## Density of GeTe (R3m) as a function of pressure

Below, the pressure is varied for GeTe (R3m) until its density lies within 0.20 g/cm³ of 6.70 g/cm³. The calculations were done in the unnamed code with PBE. Keep in mind that runs exist for 0, 3, 7, 15, 30, 50, 75 and 100 GPa only.

At 0 GPa, the first run gives 5.90 g/cm³.
The value so far is too low. Since pressure raises the density, the next run moves to 3 GPa, which gives 6.37 g/cm³.
A straight line through the two latest points meets the target at roughly 5.1 GPa, so the next run is at the nearest available setting, 7 GPa. It yields 6.82 g/cm³.
That is close enough to the target of 6.70 g/cm³, and the search ends after three runs.